Among 12 films that contain oxygen, one with an electron affinity of 0.92 eV, within 0.10 eV, is sought. Calculations use PBEsol in GPAW, for one candidate at a time. Before these calculations, the structures were relaxed with a different method, HSE06.

The table below gives the band gap of every candidate. These values come from earlier calculations.

```json
[
  {"candidate": "BeO(101)", "crystal structure": "P4_2/mnm", "film": "11.6 Å", "band gap (eV)": 6.072},
  {"candidate": "TiO2(101)", "crystal structure": "I4_1/amd", "film": "14.0 Å", "band gap (eV)": 2.306},
  {"candidate": "HfGeO4(101)", "crystal structure": "I4_1/a", "film": "4.4 Å", "band gap (eV)": 3.376},
  {"candidate": "TaGaO4(010)", "crystal structure": "P2/c", "film": "16.7 Å", "band gap (eV)": 3.100},
  {"candidate": "SrTa2O6(11-20)", "crystal structure": "P-31m", "film": "10.6 Å", "band gap (eV)": 4.061},
  {"candidate": "YTaO4(110)", "crystal structure": "C2/c", "film": "9.5 Å", "band gap (eV)": 3.696},
  {"candidate": "NbAlO4(010)", "crystal structure": "P2_12_12", "film": "9.9 Å", "band gap (eV)": 2.188},
  {"candidate": "ScVO4(101)", "crystal structure": "I4_1/a", "film": "13.2 Å", "band gap (eV)": 2.560},
  {"candidate": "ZrGe2O6(11-20)", "crystal structure": "P-31m", "film": "9.8 Å", "band gap (eV)": 3.523},
  {"candidate": "Li2O(311)", "crystal structure": "antifluorite", "film": "5.5 Å", "band gap (eV)": 2.427},
  {"candidate": "HfO2(110)", "crystal structure": "P2_1/c", "film": "10.8 Å", "band gap (eV)": 3.889},
  {"candidate": "TeO2(100)", "crystal structure": "P4_12_12", "film": "9.7 Å", "band gap (eV)": 2.805}
]
```

For films that contain oxygen, a larger band gap mostly goes with a smaller electron affinity. The search uses this trend to pick candidates.

1. First comes YTaO4(110). Its result is 1.66 eV.
2. The value exceeds the target. A larger band gap is called for. SrTa2O6(11-20) has 4.061 eV and gives 3.56 eV.
3. SrTa2O6(11-20) does not follow the rule of thumb. Its result is further from the target. Other factors besides the band gap must matter. We go on. Since the result is too high, BeO(101) comes next. Its band gap of 6.072 eV is larger. The calculation gives 0.91 eV.

This is the crystal that was sought.